I wanted to find which of 14 films that contain silicon has an electron affinity of 3.0 eV, within 0.1 eV, calculating the electron affinity for one candidate at a time with LDA in CP2K.

The band gap of each candidate is known from earlier calculations and is listed below.

| candidate | crystal structure | film | band gap (eV) |
|---|---|---|---|
| TiSiO4(100) | Cmmm | 15.7 Å | 0.84 |
| Si15As2N18(0001) | – | 7 Å, As at the surface | 1.13 |
| Si15Sb2N18(0001) | – | 7 Å, Sb at the surface | 1.40 |
| SiGePbC(11-20) | P3m1 | 3.8 Å | 0.76 |
| Si3Sn(100) | Pmma | 6.0 Å, H-capped | 0.95 |
| SiGeN2O(100) | P2_1 | 19.1 Å | 3.33 |
| Si3S2O4(100) | – | 8 Å, S at the surface | 4.73 |
| Si5SnC6(10-10) | P31m | 9.5 Å | 1.72 |
| SnSiO4(100) | Pmn2_1 | 7.4 Å | 0.54 |
| MgSiO3(001) | Pnma | 4.7 Å | 3.41 |
| Zr3Si3S4O8(001) | – | 8 Å, S at the surface | 1.25 |
| Si15P2N18(0001) | – | 7 Å, P at the surface | 1.41 |
| SiGe5(100) | Imm2 | 8.0 Å, H-capped | 1.19 |
| Si5Ge(11-20) | P3m1 | 7.7 Å, H-capped | 1.17 |

Among films that contain silicon, earlier results indicate that a larger band gap usually comes with a smaller electron affinity. This tells me which candidate to try. My first calculation was for Si15Sb2N18(0001). It gave 4.1 eV. Since the value exceeds the target, I took Si5SnC6(10-10), whose band gap is larger at 1.72 eV. The result was 4.2 eV. The result for Si5SnC6(10-10) moved away from the target, against the rule of thumb, so band gap alone does not settle the matter. I continued the search. To bring the value down, I picked MgSiO3(001), with a larger band gap (3.41 eV), and got 3.0 eV. That matches the target of 3.0 eV within the tolerance, so this is the crystal I was after.